Screening of films that contain selenium by electron affinity

Search over 11 films that contain selenium. Target electron affinity: 5.31 eV within 0.05 eV. Each candidate is a separate LDA calculation in SIESTA. The crystal structures were relaxed beforehand with PBEsol. For each candidate, the band gap is already known from earlier calculations. The values are:

| candidate | crystal structure | film | band gap (eV) |
|---|---|---|---|
| ZnCdSe2(010) | Cm | 8.3 Å | 1.9 |
| Mg5Zn10Te9Se6(100) | – | 11 Å, Se at the surface | 1.7 |
| Mg2SeS(010) | Pmmn | 16.0 Å | 1.8 |
| MgCdSe2(11-20) | P3m1 | 6.4 Å | 2.2 |
| GeSnSeS(11-20) | R3m | 6.0 Å | 0.5 |
| Hg4TeSeS2(010) | Cm | 6.5 Å | 1.1 |
| Ag2Se(100) | P2_12_12_1 | 9.0 Å | 1.0 |
| BaTiAg2Se4(001) | I222 | 4.2 Å | 1.5 |
| Ga2SeS(100) | Pmn2_1 | 7.5 Å | 1.3 |
| TeSe5(100) | C2 | 15.8 Å | 0.3 |
| Zn3BeSeS3(11-20) | R3m | 7.5 Å | 2.9 |

Among films that contain selenium, a larger band gap mostly goes with a smaller electron affinity. This is known from earlier results. The search uses it to pick candidates.

Candidate 1 is ZnCdSe2(010). The calculated electron affinity is 4.11 eV.

That is too low. Next comes a crystal with a smaller band gap: TeSe5(100), at 0.3 eV. It gives 5.32 eV.

This is the crystal the search was for. The search ends.